# Finding the pressure that gives Al4SbAsP2 (Pmm2) a chosen lattice parameter c

For Al4SbAsP2 (Pmm2), the question is which pressure gives a lattice parameter c of 5.613 Å within 0.007 Å. It is answered with PBEsol calculations, run in GPAW 26.7.0. Calculations can be run only at the settings 0, 1.5, 3 and 6 GPa, so the answer has to be taken from among these values.

At 0 GPa, the first run yields 5.685 Å. It is known that pressure usually shortens the lattice parameters. As the value obtained so far is too high, the search moves to 1.5 GPa, and the result there is 5.647 Å. Following a straight line through the last two runs, the target lies near 2.8 GPa. The next run uses 3 GPa, the nearest setting, and gives 5.611 Å. The result lies within the tolerance, and the search stops here.